Finding the strain along [001] under uniaxial stress at which Ga4Bi2SbP (I-42m) reaches a given density

Which strain along [001] under uniaxial stress gives Ga4Bi2SbP (I-42m) a density of 6.333 g/cm³, to within 0.005 g/cm³? Calculations with PBEsol in VASP are used to find out. Consider only 0, +1.5, +3 and +4.5 %, since runs at any other setting are not possible here.

The run at 0 % returns 6.403 g/cm³. The current result is too high. It is known that stretching a crystal usually lowers its density. The search therefore moves to +1.5 %, which gives 6.369 g/cm³. A straight line through the last two runs reaches the target at about +3.1 %. The nearest available setting is +3 %, which gives 6.333 g/cm³. The value is accepted. In total, three runs were made.